We look for a formation energy of -0.6737 eV/atom, within 0.1000 eV/atom, among 11 crystals of space group Cmmm. Each candidate is calculated separately. The method is PBEsol, the program VASP 6.6.1. The table gives the known mean atomic mass of each candidate.

| candidate | mean atomic mass (u) |
|---|---|
| Al6CoNiRu4 | 56.98 |
| Ti6Co2NiW3 | 84.61 |
| NbCrO4 | 34.82 |
| TaNb2P3 | 76.61 |
| BiAsO4 | 57.98 |
| CdSn2Pb3Se6 | 120.44 |
| ScNbO4 | 33.64 |
| Sr3HfNb2O9 | 51.41 |
| Fe2Ni2PdPt3 | 115.09 |
| AlFe2Bi3O9 | 60.64 |
| Mn2Ni9Pt | 69.43 |

Among crystals of space group Cmmm, a higher mean atomic mass mostly goes with a higher formation energy. Earlier results show this. It guides our choice.

We begin with Fe2Ni2PdPt3 and obtain -0.1564 eV/atom.

Too high. We need a lower mean atomic mass, so we take Ti6Co2NiW3 (84.61 u). It gives -0.2100 eV/atom.

The value is above the target. Next comes TaNb2P3, whose mean atomic mass is lower at 76.61 u. The result is -0.6469 eV/atom.

That is close enough. TaNb2P3 gives -0.6469 eV/atom, which matches the target of -0.6737 eV/atom.